Which of 10 films with (001) faces that contain oxygen has an electron affinity of 5.88 eV, to within 0.10 eV? The electron affinity is calculated with PBE in VASP 6.6.1, one candidate at a time. The crystal structures had been relaxed beforehand with PBEsol.

The following table lists the band gap of the candidates, as found in earlier calculations.

| candidate | crystal structure | film | band gap (eV) |
|---|---|---|---|
| LiAlO2(001) | P4_12_12 | 4.7 Å | 3.5 |
| Mg2Cd3O5(001) | – | 12 Å, Mg at the surface | 0.6 |
| LaNbO4(001) | I4_1/a | 8.6 Å | 3.9 |
| SiO2(001) | P4_12_12 | 5.2 Å | 3.3 |
| CdSnO3(001) | C2/m | 7.0 Å | 1.4 |
| ZrHfO4(001) | P2_1/c | 8.0 Å | 3.4 |
| HfO2(001) | rutile | 6.4 Å | 4.2 |
| Al4GeO8(001) | C2/m | 7.6 Å | 1.8 |
| Bi2O3(001) | Pccn | 8.4 Å | 1.8 |
| Ge2SnO6(001) | C2/c | 8.0 Å | 1.1 |

We are guided by earlier results for films with (001) faces that contain oxygen: within this group, a larger band gap mostly goes with a smaller electron affinity.

The search opens with LiAlO2(001), which gives 2.54 eV.

The target has not been reached, and so the next choice is Ge2SnO6(001), with a smaller band gap (1.1 eV). This gives 5.93 eV.

This crystal is therefore the one we wanted, found after two runs.